Screening crystals that contain yttrium for a specified formation energy

Using PBEsol in GPAW, we calculate the formation energy of 11 crystals that contain yttrium one after the other until one reaches -0.938 eV/atom within 0.100 eV/atom.

The following table gives, for every candidate, the mean nearest-neighbour distance known from earlier calculations.

| candidate | structure | mean nearest-neighbour distance (Å) |
|---|---|---|
| YCuS2 | R-3m | 2.26 |
| YS | NiAs type | 2.76 |
| YP | rock salt | 2.80 |
| Y2HfGeO7 | Cm | 1.92 |
| YScN2 | P3m1 | 2.18 |
| YScO3 | R3c | 2.09 |
| YTaO4 | C2/c | 1.96 |
| YTaWMo3 | R3m | 2.82 |
| YAlAu | half-Heusler | 2.83 |
| NaYSO | Pmm2 | 2.33 |
| Y2AgGe2 | P4/mbm | 2.72 |

For crystals that contain yttrium, previous results indicate that mean nearest-neighbour distance and formation energy mostly rise together, so that a larger mean nearest-neighbour distance points to a higher formation energy. This serves as a guide in the search.

For YTaWMo3, our first candidate, the calculation yields 0.093 eV/atom. Too high a value calls for a smaller mean nearest-neighbour distance. With 2.72 Å, Y2AgGe2 fits, and its calculation yields -0.795 eV/atom. This result is too high, so we turn to a crystal with a smaller mean nearest-neighbour distance: NaYSO, whose mean nearest-neighbour distance is 2.33 Å. It gives -2.082 eV/atom. After three runs, the search ends without a match. The results so far, together with the rule that guides the search, place the wanted crystal at a mean nearest-neighbour distance between 2.33 Å and 2.72 Å, but none of the untried candidates falls in that range. The closest result belongs to Y2AgGe2, at -0.795 eV/atom.